**Dependence of the volume per atom of Li4TeO5 (P-1) on biaxial strain in the (010) plane**

For Li4TeO5 (P-1), the biaxial strain in the (010) plane was sought at which the volume per atom equalled 8.929 Å³ to within 0.030 Å³. The volume per atom was calculated with PBEsol using VASP 6.6.1. No settings other than -4.5, -3, -1.5 and 0 % could be used for the runs.

The first run, at 0 %, gave 9.157 Å³. The current value was too high, and because stretching a crystal usually gives it more volume, the search turned to the side this implied. At -3 % the result was 8.839 Å³. A linear estimate put the target at approximately -2.2 %. The closest setting that could be used was -1.5 %, where the result was 8.990 Å³. Between the neighbouring settings -3 % and -1.5 % the value passed the target of 8.929 Å³, yet both results remained outside the tolerance. Setting -1.5 % gave the closest value, 8.990 Å³, and a straight line through the two results reached the target near -2.1 %.

The runs described above are listed below in the order in which they were made.

```
strain (%),volume per atom (Å³)
0,9.157
-3,8.839
-1.5,8.990
```